The biaxial strain in the (0001) plane at which the elastic constant C13 of AlBAs2 (R3m) reaches 45.6 GPa, within 0.7 GPa, is sought by calculations with PBEsol in Quantum ESPRESSO 7.5. No settings other than -2.25, -1.5, -0.75 and 0 % were considered in the runs.

Starting at 0 %, a value of 44.2 GPa is obtained. A value that is too low was obtained in the first run, which used the extreme setting. Only one side is therefore left, and -1.5 % is run next, giving 47.8 GPa.

Linear estimation from the last two results gives about -0.58 %. At -0.75 %, the nearest setting available, 46.0 GPa is obtained. This is within the tolerance, and the search is ended.